### Which biaxial strain in the (001) plane gives the wanted volume per atom for Cu2ZnSnS4 (I-4)

I look for the biaxial strain in the (001) plane that gives Cu2ZnSnS4 (I-4) a volume per atom of 19.963 Å³, within 0.020 Å³. Method: vdW-DF3-opt1, run in Quantum ESPRESSO 7.5. My choice is limited to 0, +1.2, +2.4 and +3.6 %.

First run, at 0 %: 19.660 Å³.
Current result: too low. Because stretching a crystal usually gives it more volume, the next setting is +1.2 %. It gives 19.823 Å³.
Drawing a straight line through the last two results, I expect the target at about +2.2 %. At +2.4 %, the nearest setting, the result is 19.974 Å³.
+2.4 % meets the target with 19.974 Å³. I needed three runs.